Finding the share of Be replaced by Zn that gives Be (hcp) a chosen density

At which share of Be replaced by Zn does the density of Be (hcp) reach 4.5 g/cm³, within 0.3 g/cm³? Calculations with PBEsol in GPAW 26.7.0 answer this. The choice is limited to 0, 33.3, 50, 83.3 and 100 %, since these are the only settings at which runs can be made.

A first run is made at 0 %. It gives 1.9 g/cm³. A result below the target from the first run, made at an extreme setting, leaves only one side of the range to explore. The search therefore moves to 50 %, where the value is 5.7 g/cm³.

Following a straight line through the last two runs, the target lies near 34 %. The next run uses 33.3 %, the nearest setting, and gives 4.6 g/cm³. This meets the target of 4.5 g/cm³ within the tolerance, and no further runs are needed.